Searching crystals that contain yttrium for a given elastic constant C13

Calculations with MACE-MPA-0 in MACE, done one candidate at a time, were used to find which of 16 crystals that contain yttrium has an elastic constant C13 of 116.1 GPa, within 2.0 GPa.

The mean nearest-neighbour distance of each candidate is known from earlier calculations:

| candidate | mean nearest-neighbour distance (Å) |
|---|---|
| Y2ScN3 (P-3m1) | 2.38 |
| Y6AlGaN8 (P3m1) | 2.06 |
| LaYSe3 (P3m1) | 2.93 |
| LaY2N3 (P-3m1) | 2.50 |
| LuYBiP (R3m) | 2.88 |
| Y2Sc3N5 (I4/mmm) | 2.26 |
| YSc5N6 (P-3m1) | 2.29 |
| Y2CO (R-3m) | 2.49 |
| YAg3Si2 (P6/mmm) | 2.77 |
| Y2Sc2O (P4/mmm) | 2.55 |
| YFeNi3Cu (P-6m2) | 2.51 |
| YScMn2O6 (P-3m1) | 2.00 |
| YAuO2 (R-3m) | 2.10 |
| YTaNi2Sn2 (R3m) | 2.56 |
| Y2Ga5In (I4/mmm) | 3.06 |
| Y2O3 (P-3m1) | 2.29 |

For crystals that contain yttrium, previous results show a trend: larger mean nearest-neighbour distance, mostly lower elastic constant C13. The choice of candidates follows it. Starting with LuYBiP, the elastic constant C13 comes out as 61.1 GPa. The result is too low. YScMn2O6, whose mean nearest-neighbour distance is 2.00 Å and so smaller, gives 115.6 GPa. This crystal meets the target within the tolerance. Total: two runs.